The share of Ga replaced by Al is sought at which the maximum zone-centre vibration frequency of Ga3InSbAs3 (Cm) reaches 355.28 cm⁻¹, within 2.00 cm⁻¹. This is answered by calculations with r2SCAN in the unnamed plane-wave code. Only the settings 0, 33.3, 66.7 and 100 % are available for runs.

The first run is made at 66.7 %. It gives 351.03 cm⁻¹.
This is too low. From one run, the direction is not known. So a second run is made at 33.3 %. It gives 348.64 cm⁻¹.
That step led away from the target. The next run is made at 100 %, giving 356.28 cm⁻¹.
The result is close enough to 355.28 cm⁻¹, and the search is complete.